The task is to pick out, from 14 films that contain fluorine, one that has an ionisation energy of 9.676 eV within 0.200 eV. We calculate the ionisation energy for a single candidate at a time with PBEsol, run in Quantum ESPRESSO. The band gap of each candidate is already known from earlier calculations, and the table below lists it.

| candidate | crystal structure | film | band gap (eV) |
|---|---|---|---|
| SrF2(111) | fluorite | 9.9 Å | 6.47 |
| BaZnAsF(100) | P4/nmm | 6.3 Å | 0.62 |
| SrCa2F6(10-10) | P-3m1 | 13.6 Å | 5.79 |
| CsNbF6(11-20) | R-3 | 12.0 Å | 5.44 |
| BaSrNF(11-20) | R3m | 5.8 Å | 0.38 |
| LiVF4(110) | I4_1/a | 6.9 Å | 0.73 |
| Li2MnO2F(010) | Cc | 4.4 Å | 0.43 |
| Cu5Cl3F2(110) | – | 9 Å, F at the surface | 0.70 |
| K2SiF6(110) | Fm-3m | 5.7 Å | 6.92 |
| CsBiF6(11-20) | R-3 | 12.0 Å | 3.09 |
| CsBrF(110) | I4/mmm | 6.1 Å | 2.68 |
| NaPF6(001) | Fm-3m | 7.8 Å | 7.23 |
| BaCdAsF(100) | P4/nmm | 6.6 Å | 0.60 |
| Li2PtF6(001) | P4_2/mnm | 4.6 Å | 2.34 |

To choose among the candidates, we rely on earlier results for films that contain fluorine. In those, a larger band gap has mostly been accompanied by a higher ionisation energy.

A first calculation for LiVF4(110) gives 4.682 eV. That falls short of the target, so we move to a larger band gap and calculate SrF2(111) (6.47 eV). The result is 7.741 eV. Since the result is too low, the next candidate should have a larger band gap. NaPF6(001), at 7.23 eV, gives 9.544 eV. Since this result falls within the tolerance, we have found the crystal that matches 9.676 eV, after three runs.